Here we search 12 crystals that contain sodium for a band gap of 3.8 eV within 0.2 eV. We run HSE06@PBE calculations in GPAW 26.7.0, one candidate after the other. The crystal structures were relaxed beforehand with a different method, r2SCAN. The table below lists the mean atomic mass of each candidate, which is already known.

| candidate | mean atomic mass (u) |
|---|---|
| Na4ZnAsP (R3m) | 38 |
| NaNbO3 (Cmcm) | 33 |
| K5NaTe3 (P-62m) | 67 |
| NaLiTa2Se6 (Amm2) | 87 |
| NaCaBO3 (C2/c) | 20 |
| Na3ClO (Pm-3m) | 24 |
| RbNaF2 (P4/mmm) | 37 |
| Na3NbS4 (I-43m) | 36 |
| Na4SeS (P4/mmm) | 34 |
| NaAlF4 (Cmcm) | 21 |
| Na3BiO4 (I-42m) | 43 |
| Cs3NaH4 (Pmmm) | 53 |

We can use what is known about crystals that contain sodium. In earlier results, those with a higher mean atomic mass mostly had a smaller band gap, and we choose the next candidate accordingly.

1. For Na3BiO4, our first candidate, the calculation gives 3.2 eV.
2. Since we are below the target, we move to a lower mean atomic mass. The candidate is Na4ZnAsP (38 u), and it gives 1.3 eV.
3. With Na4ZnAsP, the result moved away from the target although the mean atomic mass pointed the other way. We take this into account and go on. To bring the result up, we pick a crystal with a lower mean atomic mass, namely NaCaBO3 at 20 u. The calculation gives 5.1 eV.
4. The linear estimate gives a mean atomic mass of about 26 u. The nearest candidate left is Na3ClO, whose mean atomic mass is 24 u, and its result is 3.7 eV.

This crystal meets the target of 3.8 eV within the tolerance, so it is the one we were looking for. The search took four runs.